# Films with (001) faces: locating a target ionisation energy

This entry seeks, among 11 films with (001) faces, one with an ionisation energy of 8.04 eV, within 0.20 eV. The ionisation energy is calculated for one candidate at a time with HSE06@PBE in GPAW. The geometries used here come from an earlier relaxation with r2SCAN. Each candidate's band gap, taken from earlier calculations, is shown in the following table.

```
candidate        crystal structure             film  band gap (eV)
BaMoS4(001)                 I4_1/a            8.1 Å            2.4
PbS(001)                 rock salt           14.8 Å            1.2
SnO2(001)                    Fd-3m           11.2 Å            2.6
PtSnSe(001)                  P2_13           12.7 Å            0.9
Al2Ge2O7(001)                 C2/c            9.1 Å            5.4
RbBSe3(001)                 P2_1/c            5.9 Å            2.6
Al2Ga2GeO8(001)               C2/m           22.9 Å            3.4
NaMgF3(001)                   Pnma           10.7 Å            8.2
PbSe(001)                rock salt            9.2 Å            1.2
CsI3(001)                     Pnma            5.0 Å            3.0
Si3Ge2(001)                   C2/m  5.4 Å, H-capped            3.0
```

In earlier results for films with (001) faces, crystals whose band gap is larger mostly had a higher ionisation energy. The search follows this rule within the family. A first calculation, for RbBSe3(001), yields 5.23 eV. The value is below the target. A candidate with a larger band gap, Al2Ge2O7(001) at 5.4 eV, gives 9.25 eV. Too high a value calls for a smaller band gap. The candidate Al2Ga2GeO8(001), with 3.4 eV, is calculated next and gives 8.03 eV. The search ends here, since this crystal meets the target of 8.04 eV.